Setting the mean nearest-neighbour distance of Sb2TeSeS (single layer) by biaxial strain in its plane

Which biaxial strain in its plane gives Sb2TeSeS (single layer) a mean nearest-neighbour distance of 2.920 Å? A deviation of up to 0.002 Å is accepted. The mean nearest-neighbour distance is calculated with PBE in VASP 6.6.1. The choice of setting is limited to 0, +1.5, +3 and +4.5 %.

The first run, at 0 %, gives 2.878 Å.
The value so far is too low. Since stretching a crystal usually moves its atoms apart, the next setting is +1.5 %. It gives 2.892 Å.
A linear estimate from the last two points gives about +4.5 %. We run the closest available setting, +4.5 %, and get 2.920 Å.
This meets the target, 2.920 Å, within the tolerance. The search took three runs.

All runs described above appear below, in order.

| strain (%) | mean nearest-neighbour distance (Å) |
|---|---|
| 0 | 2.878 |
| 1.5 | 2.892 |
| 4.5 | 2.920 |